The task: find the share of S replaced by Te at which InS (single layer) has a mean nearest-neighbour distance of 2.710 Å, within 0.020 Å. We use MACE-MPA-0 in MACE for each run. Keep the available settings in mind. They are 0, 25, 50, 75 and 100 %, and nothing in between.

First run: at 0 %, we get 2.551 Å.

Since the first setting was at the end of the list and gave a value that is too low, the remaining settings all lie on one side. We take 25 %. The result is 2.596 Å.

Draw a straight line through the last two results. It hits the target near 88 %. We run at 100 %, the closest setting we have, and get 2.862 Å.

A straight line through the last two points meets the target at roughly 57 %. So we try 50 % next. The result is 2.637 Å.

The linear estimate from the last two runs is about 66 %. The nearest setting is 75 %. There we get 2.722 Å.

Good, that is within the tolerance. No more runs are needed.